### Searching among crystals of four elements for a crystal with a chosen effective electron mass

Among 12 crystals of four elements, the aim is to find a crystal with an effective electron mass of 0.05 mₑ, within 0.01 mₑ. Each candidate is calculated in turn, using PBEsol in GPAW 26.7.0 with local orbitals.

The following table gives the minimum direct gap of the candidates, taken from calculations made earlier.

```
candidate    structure  minimum direct gap (eV)
Cd3HgSeS3         P3m1                      0.4
MgCd2Te2S        I-4m2                      1.1
Al3Ga2InAs6         Cm                      0.8
Al2CdTe2Se2         C2                      1.6
AuBiP2O7            C2                      3.1
Pb4Te2SeS           Cm                      1.0
BeCd2Te2S        I-4m2                      1.0
Mg3HgSeS3         P3m1                      1.2
AlIn2As2P         P3m1                      0.5
LiAuH2S2            Pm                      0.7
Cu5PS4Cl2         Amm2                      1.2
Si2GePbO8         C2/m                      1.1
```

For crystals of four elements, a larger minimum direct gap has mostly been found together with a larger effective electron mass in earlier results. The search uses this to decide which candidate to calculate next.

1. The first calculation, for MgCd2Te2S, yields 0.12 mₑ.
2. With the last result too high, Pb4Te2SeS is chosen next for its smaller minimum direct gap of 1.0 eV. Its calculation gives 0.40 mₑ.
3. Contrary to the rule of thumb, Pb4Te2SeS lands further from the target, so the minimum direct gap cannot be the only factor. The search goes on. With the last result too high, AlIn2As2P is chosen next for its smaller minimum direct gap of 0.5 eV. Its calculation gives 0.04 mₑ.

Since the result lies within the tolerance around the target of 0.05 mₑ, this crystal is the one sought, and the search is complete.